**Dependence of the strain normal to the plane of Li6BrClO2 (P4/mmm) on biaxial strain in the (001) plane**

The aim was to find the biaxial strain in the (001) plane for which the strain normal to the plane of Li6BrClO2 (P4/mmm) equals -0.7 % within 0.1 %. All runs used PBEsol in Quantum ESPRESSO. Calculations are available only at the following settings: -2, -1, +1 and +2 %.

We began at +2 %, which yields -1.3 %.
It is known that a crystal that is stretched in a plane usually gets thinner across it. As the value so far was too low, the search moved to +1 %, where the result was -0.7 %.
The result is within the tolerance, so no further runs were required.